Searching crystals that contain molybdenum for a target formation energy

We searched 11 crystals that contain molybdenum for a formation energy of −0.182 eV/atom within 0.020 eV/atom, calculating one candidate at a time with PBEsol in GPAW 26.7.0.

The table lists the mean nearest-neighbour distance of each candidate, taken from earlier calculations.

```json
[
  {"candidate": "TaNbW5Mo", "structure": "R3m", "mean nearest-neighbour distance (Å)": 2.72},
  {"candidate": "Ta2ReMoP4", "structure": "P3m1", "mean nearest-neighbour distance (Å)": 2.46},
  {"candidate": "MnMo", "structure": "R-3m", "mean nearest-neighbour distance (Å)": 2.63},
  {"candidate": "Ti4MoAs4C", "structure": "P3m1", "mean nearest-neighbour distance (Å)": 2.47},
  {"candidate": "Mo6SbTe8", "structure": "R-3", "mean nearest-neighbour distance (Å)": 2.71},
  {"candidate": "WMoN2", "structure": "Cc", "mean nearest-neighbour distance (Å)": 2.14},
  {"candidate": "AlNiCuMo", "structure": "Pmmm", "mean nearest-neighbour distance (Å)": 2.60},
  {"candidate": "TaW6Mo", "structure": "R-3m", "mean nearest-neighbour distance (Å)": 2.72},
  {"candidate": "ZrMn2Ru4Mo", "structure": "R-3m", "mean nearest-neighbour distance (Å)": 2.60},
  {"candidate": "WMoSi4", "structure": "Cmme", "mean nearest-neighbour distance (Å)": 2.59},
  {"candidate": "TiMoC", "structure": "P31m", "mean nearest-neighbour distance (Å)": 2.09}
]
```

Earlier results show that, for crystals that contain molybdenum, the formation energy is mostly higher when the mean nearest-neighbour distance is larger. This guides which candidate comes next. We start with TiMoC, which gives −0.551 eV/atom. Since the value is too low, we pick Ta2ReMoP4 with its larger mean nearest-neighbour distance (2.46 Å) and obtain −0.735 eV/atom. The result for Ta2ReMoP4 moved away from the target, against the rule of thumb, so the mean nearest-neighbour distance is not all that counts. The search continues. Since the value is too low, we pick TaNbW5Mo with its larger mean nearest-neighbour distance (2.72 Å) and obtain −0.071 eV/atom. From a straight line through the last two points, the mean nearest-neighbour distance should be near 2.68 Å. We choose Mo6SbTe8, with 2.71 Å, and obtain −0.188 eV/atom. This lies close enough to the target of −0.182 eV/atom, which makes this crystal the answer.